# The mean nearest-neighbour distance of Bi2Sb2Te3Se3 (Cm) as a function of pressure

A series of vdW-DF-C09 calculations in SIESTA was undertaken to establish the pressure at which the mean nearest-neighbour distance of Bi2Sb2Te3Se3 (Cm) lies within 0.0020 Å of 2.9350 Å. Only the settings 0, 1.5, 3 and 4.5 GPa are open to calculation in the present work.

The initial run was made at 3 GPa and produced 2.9185 Å. It is established that pressure usually brings the atoms closer together. Given that the value so far is too low, the next setting to examine is 0 GPa, and its result is 2.9514 Å.

On a straight-line estimate through the last two results, the target lies at about 1.5 GPa. The next run was therefore made at 1.5 GPa, the nearest possible setting, and gave 2.9337 Å. The search is therefore complete, having required three runs in total.